The thickness of a film with (111) faces is sought at which Ba2Si (antifluorite) has a minimum direct gap of 0.95 eV within 0.03 eV. Each run is an r2SCAN calculation in VASP. The choice of setting is restricted to 4.6, 9.3, 13.9 and 18.5 Å.

At 9.3 Å, the first result is 0.62 eV.
The value is too low. With only one run, the direction is unknown, so 4.6 Å is tried next and gives 0.95 eV.
The result is within the tolerance, so the search stops here, after two runs.